### Choice of strain along [0001] under uniaxial stress for a target maximum atomic spin moment in YMn6Sn6 (P6/mmm)

We look for the strain along [0001] under uniaxial stress at which YMn6Sn6 (P6/mmm) has a maximum atomic spin moment of 2.249 μB, within 0.005 μB. The runs use PBE in GPAW. Only the following settings are available for calculation: -1.2, 0, +1.2 and +2.4 %.

The first run, at 0 %, gives 2.285 μB. Since the value exceeds the target and one run gives no direction, the next run is at +2.4 %. The result is 2.350 μB.

The linear estimate from the last two runs is about -1.3 %. The next run is at the nearest setting, -1.2 %, and gives 2.248 μB. The deviation from the target 2.249 μB is within the tolerance. The search ends here.